Target: a density of 4.48 g/cm³ for MoSnS4 (Cmmm), within 0.01 g/cm³. Setting to vary: pressure. Each value is calculated with r2SCAN in VASP. Only 0, 1, 2 and 3 GPa can be used as settings.

We start at 2 GPa. The result is 4.58 g/cm³. We try 1 GPa next, because the value is too high and pressure raises the density. The run gives 4.53 g/cm³.

A straight line through the last two runs reaches the target at about 0.0 GPa. The nearest available setting is 0 GPa. It gives 4.49 g/cm³. This meets the target of 4.48 g/cm³. The search took three runs.